One candidate at a time, PET-OMat-S calculations in UPET are used to find which of 11 crystals of space group P3m1 reaches a maximum zone-centre phonon frequency without LO shift of 641 cm⁻¹, to within 20 cm⁻¹. The bulk modulus of each candidate, taken from earlier calculations, is listed below.

| candidate | bulk modulus (GPa) |
|---|---|
| BeCdHgSe3 | 49 |
| Mg3Hg3Te5Se | 35 |
| HfTa2SiC2 | 206 |
| Pd2Ir2SiGe | 152 |
| VMoSi2C4 | 202 |
| MgCd5Te3Se3 | 39 |
| AlGa5As2P4 | 63 |
| ZnCdHgSe3 | 46 |
| NbGe2B | 85 |
| Al3In3As5P | 58 |
| RbNaNbSe2 | 22 |

The selection was guided by earlier results for crystals of space group P3m1, according to which those with a higher bulk modulus mostly have a higher maximum zone-centre phonon frequency without LO shift. The search begins with NbGe2B, which gives 454 cm⁻¹. The value falls short of the target. A higher bulk modulus is chosen, that of Pd2Ir2SiGe (152 GPa), giving 334 cm⁻¹. Contrary to expectation, Pd2Ir2SiGe lies further from the target. So the bulk modulus alone does not decide the outcome, and the search goes on. Since the result is too low, HfTa2SiC2 follows, its bulk modulus being higher at 206 GPa. It gives 629 cm⁻¹. This matches the target within the tolerance, and the search ends with this crystal.